Task: among 15 crystals of four elements, find one whose minimum direct gap is 3.16 eV, within 0.10 eV. The minimum direct gap comes from OFR2 calculations in VASP, done one at a time.

The mean nearest-neighbour distance of each candidate is known from earlier calculations:

```
candidate	mean nearest-neighbour distance (Å)
Ba2ScTaO6 (Fm-3m)	2.189
Ga3BP2N2 (P-4m2)	1.993
Na2AlGaS4 (I-4)	2.379
ScCdPS (R3m)	2.488
Ba2TaBiO6 (C2/m)	2.163
LuAl2BiO6 (P4/mmm)	2.002
TaNbIn2O8 (P2)	1.961
Zr4PdPt3Ge4 (P-43m)	2.649
Ti4PdPt3Ge4 (P-43m)	2.556
Mg2Zn2CdSe5 (I-4m2)	2.501
MgCd2HgSe4 (I-42m)	2.588
Ba2TaAlO6 (Fm-3m)	2.138
Ba2ZrTiO6 (Fm-3m)	2.172
RbMg4As2P (P4/mmm)	2.749
Ba2Al3GaO8 (P3)	1.912
```

For crystals of four elements, earlier results show that the minimum direct gap is mostly smaller where the mean nearest-neighbour distance is larger. This helps in choosing which candidate to try.

For a start, Ti4PdPt3Ge4 is taken. Its minimum direct gap is 1.01 eV.

That is too low, so the next candidate has a smaller mean nearest-neighbour distance: LuAl2BiO6, with 2.002 Å. It gives 3.15 eV.

This is the crystal the search was aiming for.